For NaN3 (R-3m) I look for the biaxial strain in the (0001) plane that brings the strain normal to the plane to 0.34 % within 0.07 %. The runs are r2SCAN calculations done in VASP. For this question I am restricted to runs at -1.6, -0.8, +0.8 and +1.6 %.

Beginning with -1.6 %, I get 0.66 %. I next try -0.8 %, because the current value is too high and a crystal that is stretched in a plane usually gets thinner across it. The run gives 0.33 %.

The result falls inside the tolerance, and I stop the search at this point. By interpolating between the runs I estimate that exactly 0.34 % is reached at about -0.824 %.